**The density of states near the Fermi level of Zr2VRu3Si3 (Amm2) as a function of the strain along [001] under uniaxial stress**

This search aims to find the strain along [001] under uniaxial stress at which Zr2VRu3Si3 (Amm2) attains a density of states near the Fermi level of 0.711 states/eV per atom, to within 0.005 states/eV per atom, using PBEsol calculations in GPAW 26.7.0. Because the runs could be performed only at 0, +1.5, +3 and +4.5 %, the search for the wanted value is restricted to these settings.

Starting at 0 %, the calculation returns 0.632 states/eV per atom. With the first run at a limit of the range and its value too low, the search could move in one direction only. It turned next to +3 %, and the result was 0.713 states/eV per atom. This meets the target of 0.711 states/eV per atom within the tolerance, and the search stops.